A crystal with a set bulk modulus, chosen from crystals that contain barium

The task is to find, among 10 crystals that contain barium, a crystal whose bulk modulus lies within 5 GPa of 182 GPa. Candidates are calculated one after the other with r2SCAN in the unnamed code. The table below collects the mean nearest-neighbour distance of the candidates, as found in earlier calculations.

```json
[
  {"candidate": "Ba3ZrHf2O9", "structure": "P4/mmm", "mean nearest-neighbour distance (Å)": 2.263},
  {"candidate": "Ba3ZrTi2O9", "structure": "P-3m1", "mean nearest-neighbour distance (Å)": 2.166},
  {"candidate": "BaLaZr2O6", "structure": "Fm-3m", "mean nearest-neighbour distance (Å)": 2.263},
  {"candidate": "Ba2SrHf3O9", "structure": "P4/mmm", "mean nearest-neighbour distance (Å)": 2.243},
  {"candidate": "Ba2ScSbO6", "structure": "Fm-3m", "mean nearest-neighbour distance (Å)": 2.191},
  {"candidate": "BaClF", "structure": "P4/nmm", "mean nearest-neighbour distance (Å)": 2.843},
  {"candidate": "Ba3Hf2SnO9", "structure": "P4/mmm", "mean nearest-neighbour distance (Å)": 2.246},
  {"candidate": "BaCd2Sb2", "structure": "P-3m1", "mean nearest-neighbour distance (Å)": 3.031},
  {"candidate": "BaSrGe2O6", "structure": "P4/mmm", "mean nearest-neighbour distance (Å)": 2.076},
  {"candidate": "Ba3Sn2O7", "structure": "I4/mmm", "mean nearest-neighbour distance (Å)": 2.236}
]
```

Since earlier results for crystals that contain barium show that those with a larger mean nearest-neighbour distance mostly have a lower bulk modulus, the mean nearest-neighbour distance of each candidate offered a guide to where its bulk modulus would lie.

Starting with Ba2ScSbO6, the calculation gives 154 GPa.

The result is too low. Turning to a smaller mean nearest-neighbour distance, the next candidate is BaSrGe2O6 (2.076 Å), which gives 181 GPa.

This matches the target of 182 GPa, so the search stops with this crystal.